# Selecting by formation energy among crystals that contain magnesium

Among 8 crystals that contain magnesium, I wanted to find one with a formation energy of −2.782 eV/atom, allowing 0.080 eV/atom. Rather than calculating all of them, I computed the formation energy with LDA in SIESTA for one candidate after another. I begin with the mean nearest-neighbour distance of the candidates, known from earlier calculations and given in the table below.

| candidate | structure | mean nearest-neighbour distance (Å) |
|---|---|---|
| Mg2SnPBr3 | P4/mmm | 2.7721 |
| MgCd2S3 | Pmn2_1 | 2.4670 |
| Mg2AlGa3O8 | R-3m | 1.9428 |
| Mg3CdO4 | Amm2 | 1.9808 |
| MgSnTeS | Pmn2_1 | 2.7422 |
| MgAl2O4 | R3m | 1.8548 |
| MgAgHBr2 | Pmmm | 2.4085 |
| Mg3TeSeS | P3m1 | 2.5416 |

To choose among the candidates, I rely on a trend seen in earlier results for crystals that contain magnesium: where the mean nearest-neighbour distance is larger, the formation energy is mostly higher as well.

The search starts with MgAgHBr2. Its formation energy is −0.754 eV/atom.

The result is above the target. Moving to a smaller mean nearest-neighbour distance, I took MgAl2O4, at 1.8548 Å, which gives −3.375 eV/atom.

On a linear estimate, the target corresponds to a mean nearest-neighbour distance of about 1.9801 Å. Among the candidates not yet tried, Mg3CdO4 is closest with 1.9808 Å. Its result is −2.487 eV/atom.

A linear estimate from the last two results places the target near a mean nearest-neighbour distance of 1.9389 Å. The closest remaining candidate is Mg2AlGa3O8 (1.9428 Å), which gives −2.817 eV/atom.

I stop here, since this crystal meets the target of −2.782 eV/atom.